**Share of Si replaced by Sn needed for a given longitudinal speed of sound in SiGe (zinc blende)**

We search for the share of Si replaced by Sn that brings the longitudinal speed of sound of SiGe (zinc blende) to 4.5 km/s. The tolerance is 0.1 km/s. All runs use PBEsol in the unnamed plane-wave code. Runs are possible only at 0, 25, 50, 75 and 100 %.

First run: at 0 %, the value is 6.3 km/s. The first run at an extreme setting gave a value that was too high. This leaves settings on one side only. We therefore try 25 %. The result is 5.5 km/s. A straight line through the two latest points suggests 56 %. Running at 50 %, as close as the settings allow, gives 4.9 km/s. Drawing a straight line through the last two results gives about 67 %. The nearest setting we can use is 75 %. There the value is 4.5 km/s. The result lies within the tolerance. No further runs are needed.